Question: which of 11 crystals of space group Cmme has a mean nearest-neighbour distance of 2.9190 Å, within 0.0100 Å? The mean nearest-neighbour distance is calculated with PET-MAD-S 1.6 in UPET 0.3.1, one candidate at a time.

The table gives the known mean atomic mass for every candidate.

| candidate | mean atomic mass (u) |
|---|---|
| Mg3AsP | 35.76 |
| Al4CuAu | 61.41 |
| Ti3TaZn2Si2 | 63.94 |
| Al4CuW | 59.22 |
| ScInGeTe4 | 106.12 |
| WSiGe | 94.85 |
| VMoGe4 | 72.90 |
| TiAl4Cu | 36.56 |
| Cd3SbAs | 106.78 |
| SnBi2Se4 | 121.79 |
| Cd3AsP | 88.63 |

Earlier results for crystals of space group Cmme show that a higher mean atomic mass mostly goes with a larger mean nearest-neighbour distance, which guides the choice.

Starting with Cd3AsP, the calculated mean nearest-neighbour distance is 2.6925 Å. To go up, the next choice is Cd3SbAs, whose mean atomic mass of 106.78 u is higher. It gives 2.7689 Å. The result is too low. Next comes SnBi2Se4, whose mean atomic mass is higher (121.79 u). It gives 2.9253 Å. The result meets the target of 2.9190 Å, which ends the search with this crystal.